Among 12 crystals of three elements, one with an effective hole mass of 0.363 mₑ (tolerance 0.090 mₑ) is wanted. Candidates are calculated singly with LDA in GPAW. The geometries used here were relaxed with PBEsol in a separate step.

The table lists the band gap of each candidate, taken from earlier calculations.

\begin{tabular}{lrr}
\hline
candidate & structure & band gap (eV) \\
\hline
LiAlO2 & I4\_1/amd & 6.0 \\
ZnSnO2 & Cm & 1.2 \\
LiClO4 & P4\_2/nmc & 5.4 \\
Zn4CdSe5 & R3m & 0.7 \\
ScAlN2 & P-4m2 & 2.0 \\
PbSb2O6 & P-31m & 1.9 \\
NaReO4 & I4\_1/amd & 3.9 \\
Rb2Pt3S4 & Fmmm & 1.3 \\
YInO3 & R3c & 2.6 \\
Mg3H2Cl4 & I4/mmm & 3.4 \\
GeTeO4 & Cmmm & 0.5 \\
ZnBeS2 & P3m1 & 3.0 \\
\hline
\end{tabular}

Previous results for crystals of three elements show band gap and effective hole mass rising together in most cases, with a larger band gap usually paired with a larger effective hole mass. This guides the selection.

For NaReO4, the first candidate, the calculated effective hole mass is 2.781 mₑ. Since the value is too high, we choose Zn4CdSe5, whose band gap is smaller at 0.7 eV. The result is 0.247 mₑ. Since the value is too low, we choose ZnSnO2, whose band gap is larger at 1.2 eV. The result is 0.346 mₑ. This is the crystal the search was looking for.